The question addressed was at which biaxial strain in its plane the band gap of GeBi2Te4 (single layer) attains 0.892 eV, within 0.010 eV. It was answered by HSE06@PBE calculations performed with GPAW. All structures had been relaxed previously, using PBEsol. Calculations can be performed only at the following settings: -1.6, -0.8, 0, +0.8 and +1.6 %.

A first calculation was made at 0 %, yielding 0.849 eV.
The first value lies below the target. To establish which way to proceed, a second run was carried out at +0.8 %. The result was 0.761 eV.
The last step led away from the target. Accordingly, the next calculation was performed at -0.8 %, on the other side, yielding 0.888 eV.
The tolerance is met, and the search is concluded with three runs in total.